The aim here is to find the biaxial strain in the (001) plane that gives Ni7PdSiGe7 (Pm) a density of 7.901 g/cm³, within 0.005 g/cm³. All runs use SevenNet-l3i5, in SevenNet 0.13.0. Values can be obtained at -1.6, -0.8, 0, +0.8 and +1.6 %, but not in between.

The search starts at 0 %. This gives 7.923 g/cm³.

The next run uses +0.8 % and gives 7.899 g/cm³. This choice follows from the last result, which was too high, and from the fact that stretching a crystal usually lowers its density.

That is within the tolerance, so no further run is needed.